## Finding the right strain along [11-20] under uniaxial stress for a chosen volume per atom in ScIn3O6 (R3)

Calculations with LDA, run in VASP 6.6.1, are used here to find the strain along [11-20] under uniaxial stress that brings the volume per atom of ScIn3O6 (R3) to 12.133 Å³ within 0.006 Å³. The calculations can only be run at a fixed set of settings: -2, -1, 0, +1 and +2 %.

The search opens at +2 %, with a result of 12.230 Å³.

The result so far is too high, and physics points the way: stretching a crystal usually gives it more volume. Moving accordingly to 0 % gives 12.163 Å³.

Drawing a straight line through the last two results points to roughly -0.9 %. The closest setting on offer, -1 %, yields 12.132 Å³.

With that, the target of 12.133 Å³ is met within the tolerance after three runs.